At which biaxial strain in the (001) plane does the strain normal to the plane of Sc3Al2N5 (Immm) reach -0.19 %, to within 0.04 %? We answer this with PBEsol calculations in VASP 6.6.1. Keep in mind that runs can be done only at -1, -0.5, +0.5 and +1 %.

The first run, at +1 %, gives -0.41 %. The current result is too low. We know that a crystal that is stretched in a plane usually gets thinner across it, so we move to -0.5 %, and the value there is 0.22 %. A straight line through the last two runs reaches the target at about +0.48 %. The nearest available setting is +0.5 %, which gives -0.21 %. This is within the tolerance, so the search ends here.